# Search over pressure for a chosen lattice parameter a of InAlSb2 (P-4m2)

Runs with LDA in CP2K 2026.2 are used to find the pressure at which InAlSb2 (P-4m2) reaches a lattice parameter a of 4.391 Å. A deviation of up to 0.008 Å is accepted. Calculations are available only at 0, 2, 4 and 8 GPa.

The search starts at 0 GPa. The result is 4.439 Å.

A result that is too high calls for a change of setting. The change is chosen because pressure usually shortens the lattice parameters. 2 GPa is taken next. It yields 4.387 Å.

The result matches the target of 4.391 Å within the tolerance. No further run is needed.

By interpolation, the setting for exactly 4.391 Å is about 1.85 GPa.